**A target mean nearest-neighbour distance among crystals that contain silver**

One candidate at a time, PBEsol calculations in VASP give the mean nearest-neighbour distance of 12 crystals that contain silver, until one reaches 2.62 Å within 0.03 Å.

Already known for every candidate is the mean atomic mass, listed here:

| candidate | mean atomic mass (u) |
|---|---|
| Sc2AgGeN4 (P-6m2) | 40.80 |
| BeAg2PbSe4 (I-4) | 93.48 |
| Cs2AgPCl6 (Fm-3m) | 61.74 |
| Al4CoNiAg2 (I4mm) | 55.16 |
| GdAg3Si2 (P6/mmm) | 89.50 |
| NbAg (WC type) | 100.39 |
| Zr2NiAg (P4/mmm) | 87.25 |
| ZnCd3Cu4Ag4 (Pmm2) | 90.69 |
| NaTa2AgO6 (Amm2) | 58.88 |
| ZnAl4Ag2Pd (Amm2) | 61.93 |
| NaSc2AgO4 (C2/m) | 35.60 |
| Ag2HgI4 (P-42m) | 131.99 |

The choice of candidate follows a trend from earlier results for crystals that contain silver: where the mean atomic mass is higher, the mean nearest-neighbour distance is mostly larger as well.

First calculated is Zr2NiAg. Its mean nearest-neighbour distance comes out as 2.79 Å. The result is too high, so the next candidate has a lower mean atomic mass: ZnAl4Ag2Pd, with 61.93 u. It gives 2.63 Å. This crystal meets the target of 2.62 Å, found after two runs.